### Tuning the electron affinity of CdO (zinc blende) by thickness of a film with (110) faces

The aim is the thickness of a film with (110) faces at which CdO (zinc blende) has an electron affinity of 5.5 eV, within 0.1 eV. Runs with LDA in GPAW 26.7.0 are used to find it. Runs are available only at 3.5, 7.1, 10.6 and 14.2 Å.

The first run, at 3.5 Å, gives 5.1 eV.

The starting setting lay at the limit of the range, and its value was below the target. All remaining candidates lay on one side of it. 7.1 Å was tried next and gave 5.5 eV.

This lies within the tolerance of the target, so the search ends.